This search looked among 9 crystals of space group Cmcm for one with a minimum direct gap of 0.5 eV, within 0.1 eV, calculating one candidate after another with PBEsol in the unnamed plane-wave code.

For each candidate the volume per atom was known from earlier calculations, as listed in the following table.

\begin{tabular}{lr}
\hline
candidate & volume per atom (Å³) \\
\hline
C & 6.1 \\
Ga2O3 & 9.2 \\
TlSnI3 & 38.4 \\
TiAl2O5 & 10.2 \\
Ag2S & 19.4 \\
Si & 21.6 \\
Rb2PdP2 & 28.0 \\
TlPO4 & 13.2 \\
WO3 & 13.9 \\
\hline
\end{tabular}

Among crystals of space group Cmcm, earlier results had shown that the minimum direct gap was mostly smaller where the volume per atom was larger. The candidates were picked with this in mind. The calculation for Ag2S, taken first, gave 0.9 eV. This was too high, so a crystal with a larger volume per atom came next: Si, whose volume per atom was 21.6 Å³. It gave 0.5 eV. This one fell within the tolerance and was taken as the result of the search for 0.5 eV.